We searched for the biaxial strain in the (001) plane that brings the strain normal to the plane of TaNbRu2 (P4/mmm) to 1.79 % within 0.20 %, calculating each setting with PET-OMat-S in UPET. The available runs are restricted to -1.6, -0.8, +0.8 and +1.6 %, and intermediate settings were not computed.

We started at +0.8 %, which gives -0.91 %. So far the result is too low. Because a crystal that is stretched in a plane usually gets thinner across it, the search continued with -0.8 % and obtained 0.91 %.

The last two runs, joined by a straight line, suggest roughly -1.57 %, and the nearest setting we could use, -1.6 %, yields 1.83 %. This is within the tolerance, which ends the search after three runs.